Locating a target volume per atom among crystals of space group Cm

We want to find, among 11 crystals of space group Cm, one whose volume per atom is 39.184 Å³ to within 1.000 Å³. Each candidate is calculated in turn with PBEsol in Quantum ESPRESSO. The candidates and their known mean atomic mass are these:

| candidate | mean atomic mass (u) |
|---|---|
| Cd2Sn2SeS3 | 79.67 |
| Sn2Bi2Te4Se | 138.31 |
| In3BAs4 | 81.87 |
| Al6SbAs3P2 | 47.53 |
| W3Mo5N8 | 71.46 |
| Sc4AlInN6 | 33.81 |
| Zn3CdO4 | 46.57 |
| ScAl2GaInN5 | 35.35 |
| Al6As2PN3 | 32.06 |
| CsGeI2Br | 107.85 |
| Sr3La4 | 116.93 |

Earlier results help here. Among crystals of space group Cm, those whose mean atomic mass is higher mostly have a volume per atom that is larger, and this guides the choice.

A first calculation for Sc4AlInN6 yields a volume per atom of 10.954 Å³.

This is too low, so we turn to a crystal with a higher mean atomic mass: Sr3La4, with 116.93 u. It gives 40.352 Å³.

Joining the two most recent results by a straight line, the target should lie at a mean atomic mass of roughly 113.63 u. We therefore try CsGeI2Br (107.85 u) and obtain 39.130 Å³.

It matches the target of 39.184 Å³, and the search stops with this crystal.